### Dependence of the mean nearest-neighbour distance of SiC (zinc blende) on share of Si replaced by Sn

We searched for the share of Si replaced by Sn at which the mean nearest-neighbour distance of SiC (zinc blende) equals 1.8729 Å to within 0.0100 Å. All runs used LDA as implemented in GPAW 26.7.0. Only the settings 0, 25, 50, 75 and 100 % can be computed.

A first calculation at 100 % yielded 2.1576 Å. The search began at an extreme setting. That run gave a value above the target. All remaining candidates therefore lie on one side. The next run, at 50 %, gives 1.9683 Å. The last two runs define a straight line that meets the target at roughly 25 %. The nearest setting we could use was 25 %, and it gave 1.9269 Å. The last run approached the target but did not reach it. The next run, further along at 0 %, yielded 1.8783 Å. This meets the tolerance. In total, the search required four runs.